This search looks for a shear modulus of 40 GPa, within 2 GPa, among 11 crystals that contain oxygen. Each candidate is calculated in turn, using MACE-MPA-0 in MACE. The table lists the formation energy of each candidate from earlier calculations.

```
candidate    structure  formation energy (eV/atom)
Zn2CdCuO4           Pm                      −1.163
LaNbAlPbO6    P4_2/mmc                      −2.671
BaCu2B2O6       I4/mcm                      −2.044
Al4GaIn3O12         R3                      −2.423
Ag2ReTcO8          I-4                      −1.325
LiPbIO            C2/m                      −1.337
Sc2TaNbO8         C222                      −3.265
ZrSiN2O             Cc                      −1.775
LiAg7O4           R-3m                      −0.378
CuO           P4_2/mmc                      −0.721
LuTa2AlO8           P2                      −3.247
```

The search relies on a rule for crystals that contain oxygen. From earlier results, those with a higher formation energy mostly show a lower shear modulus. First we calculate LiAg7O4. The shear modulus is 5 GPa. This is too low. So a crystal with a lower formation energy is next: LiPbIO, with −1.337 eV/atom. It gives 7 GPa. The result is below the target. Next is Al4GaIn3O12, whose formation energy is lower, at −2.423 eV/atom. It gives 93 GPa. By a straight line through the last two points, the target lies at a formation energy near −1.754 eV/atom. We pick ZrSiN2O, with −1.775 eV/atom. It gives 39 GPa. This is the crystal the search looked for.